## Looking through crystals that contain copper for a given formation energy

Using r2SCAN in VASP 6.6.1, we calculate the formation energy of 15 crystals that contain copper one by one until a value of -1.5362 eV/atom, within 0.0700 eV/atom, is found.

As a starting point, earlier calculations supply the mean nearest-neighbour distance of each candidate, summarised below.

| candidate | mean nearest-neighbour distance (Å) |
|---|---|
| AlNi2Cu3AgSn (Pmm2) | 2.63 |
| VCu3Se3S (R3m) | 2.28 |
| InNiCuPd (Pmmm) | 2.66 |
| Cu2AgGe (Heusler) | 2.64 |
| Cu5PdSn2 (Pm) | 2.63 |
| CdCu2GeO4 (I4mm) | 2.01 |
| HfCuSn (P6_3/mmc) | 2.72 |
| In5CuAgSn (P4mm) | 2.99 |
| NiCu2Ag3Bi2 (R3m) | 2.74 |
| InCuAu (half-Heusler) | 2.69 |
| Ni2Cu3AgSn2 (Pmm2) | 2.63 |
| Cu3Bi (Pmmn) | 2.56 |
| Al2CuAgTe4 (Ama2) | 2.60 |
| LaAlCu2O4 (C2/m) | 1.90 |
| SrCu2O3 (Cmmm) | 2.02 |

To guide the choice, we rely on earlier results for crystals that contain copper: in these, a larger mean nearest-neighbour distance is mostly found together with a higher formation energy. Starting with LaAlCu2O4, we obtain a formation energy of -2.2358 eV/atom. Since the value is too low, we choose VCu3Se3S, which has a larger mean nearest-neighbour distance of 2.28 Å. The calculation yields -0.6197 eV/atom. A linear estimate based on the last two points places the target at a mean nearest-neighbour distance of roughly 2.06 Å. We therefore calculate SrCu2O3, whose mean nearest-neighbour distance of 2.02 Å is closest, and obtain -1.5364 eV/atom. This crystal therefore meets the target of -1.5362 eV/atom within the tolerance, and the search ends after three runs.